Which of 11 crystals of space group P2/m has a mean nearest-neighbour distance of 2.6299 Å, within 0.0200 Å? The mean nearest-neighbour distance is calculated for one candidate at a time with r2SCAN in VASP.

The candidates, with their known mean atomic mass:

| candidate | mean atomic mass (u) |
|---|---|
| CrNiPdPt | 103.05 |
| TiAl8CoNi4 | 39.82 |
| YScAlInN4 | 41.46 |
| InAlN2 | 42.45 |
| Co4NiCu2Ir | 76.72 |
| TiTa7 | 164.31 |
| GeSnSb4Se8 | 93.58 |
| Mg7ZnO8 | 22.72 |
| PtSnS4 | 73.67 |
| TiWCN | 64.43 |
| Mg2ZnCd3Se6 | 77.09 |

Candidates are selected according to a trend among crystals of space group P2/m: earlier results show that a higher mean atomic mass mostly goes with a larger mean nearest-neighbour distance.

For TiAl8CoNi4, the first candidate, the mean nearest-neighbour distance comes out as 2.4338 Å. Since the value is too low, PtSnS4 follows, with its higher mean atomic mass of 73.67 u. The result is 2.4225 Å. The result for PtSnS4 moved away from the target, against the rule of thumb, so mean atomic mass is not the only factor. Since the value is too low, CrNiPdPt follows, with its higher mean atomic mass of 103.05 u. The result is 2.6524 Å. The last two results, joined by a straight line, point to a mean atomic mass near 100.17 u. Among those left, GeSnSb4Se8 at 93.58 u is closest, and it gives 2.6365 Å. The search ends here, as this crystal fulfils the requirement.